We search for the biaxial strain in the (0001) plane that brings the density of W2Te3Se (P3m1) to 8.94 g/cm³. The tolerance is 0.02 g/cm³. All runs use rVV10 in the unnamed plane-wave code. We can run at 0, +1.2, +2.4 and +3.6 %. No other settings are possible.

First run: at 0 %, the value is 9.10 g/cm³. The value so far is too high. We know that stretching a crystal usually lowers its density. This points to +2.4 % as the next setting. It gives 8.79 g/cm³. Drawing a straight line through the last two results gives about +1.2 %. The nearest setting we can use is +1.2 %. There the value is 8.95 g/cm³. The result lies within the tolerance. No further runs are needed.